Question: which of 15 crystals of space group I4/mcm reaches a band gap of 2.329 eV, within 0.100 eV? I compute candidates one by one using r2SCAN in GPAW. Known formation energies from earlier calculations, one per candidate:

| candidate | formation energy (eV/atom) |
|---|---|
| Zr2Rh | -0.61 |
| NaInTe2 | -0.74 |
| HfPbO3 | -2.74 |
| GaCuTe2 | 0.12 |
| MgPbS2 | -1.01 |
| W2Si | -0.14 |
| KGe2Br5 | -1.06 |
| Sc2Ir | -0.85 |
| CsSn2Cl5 | -1.47 |
| CdPbTe2 | -0.38 |
| CdTiO3 | -2.45 |
| CsHF2 | -2.41 |
| Ta2Ni | -0.25 |
| Hf2Ga | -0.46 |
| TaV4Si3 | -0.52 |

I rely on a trend from earlier results for crystals of space group I4/mcm: those whose formation energy is higher mostly have a band gap that is smaller. The search begins with Ta2Ni, with a band gap of 0.000 eV. That is too low, so I turn to a crystal with a lower formation energy: CsSn2Cl5, at -1.47 eV/atom. It gives 3.317 eV. From a straight line through the two latest results, the target lies near a formation energy of -1.11 eV/atom. KGe2Br5, with -1.06 eV/atom, is closest and gives 2.303 eV. At 2.303 eV, KGe2Br5 meets the target of 2.329 eV, after three runs.